Calculations with PET-OMAD-S in UPET determine at which biaxial strain in the (010) plane the mean nearest-neighbour distance of PdPtSi2 (P2_1/m) reaches 2.442 Å, to within 0.001 Å. Calculations are available only at 0, +1.2, +2.4 and +3.6 %.

At 0 %, the first run yields 2.425 Å. The current value is too low, and stretching a crystal usually moves its atoms apart. This points to +1.2 % as the next setting. It gives 2.434 Å. The linear estimate from the last two runs is about +2.3 %. The closest setting available is +2.4 %, which gives 2.442 Å. The result lies close enough to 2.442 Å, within the tolerance, and the search is complete.